Which strain along [11-20] under uniaxial stress gives MgZn2CdS4 (P3m1) the transverse strain we want

At what strain along [11-20] under uniaxial stress does MgZn2CdS4 (P3m1) reach a transverse strain of -0.482 %, to within 0.050 %? I run SevenNet-l3i5 calculations in SevenNet to answer that. I can run the calculations at -1.5, -0.75, +0.75 and +1.5 % and at no other settings.

I start at -0.75 % and get 0.244 %. At this point the result is too high, and a crystal that is stretched in one direction usually shrinks across it. That points to +1.5 %, and the run there gives -0.497 %.

It falls within the tolerance, which ends the search after two runs. By interpolation between the runs, the value would be exactly -0.482 % at about +1.454 %.